**Choosing the share of Rh replaced by Pt that gives CrRh3 (Cu3Au type) a target lattice parameter a**

The task in this exercise is to find the share of Rh replaced by Pt that brings the lattice parameter a of CrRh3 (Cu3Au type) to 3.7939 Å, to within 0.0007 Å, using r2SCAN as implemented in the unnamed plane-wave code. Calculations are available only at the following settings: 0, 4.17, 8.33 and 16.67 %.

A first calculation at 4.17 % returns 3.7887 Å. This is too low. With one point we cannot tell which way to go, so a second run is made at 16.67 %. It gives 3.8012 Å. From a linear estimate based on the last two results, the target lies near 9.4 %. At 8.33 %, the closest setting, the result is 3.7942 Å. We have reached the target of 3.7939 Å within the tolerance, so we stop.